The aim was to find the pressure that brings the lattice parameter a of SiC (R3m) to 2.8462 Å, within a tolerance of 0.0020 Å, on the basis of PET-MAD-S 1.6 calculations carried out in UPET. Runs can be carried out only at 0, 3, 6 and 9 GPa, with no intermediate settings.

The first run, at 6 GPa, gives 2.8362 Å. So far the value is too low. It is known that pressure usually shortens the lattice parameters, and the search therefore continues with 3 GPa, for which we obtain 2.8476 Å.

The value is within the tolerance, which ends the search. Interpolation between the runs places the setting for exactly 2.8462 Å at roughly 3.37 GPa.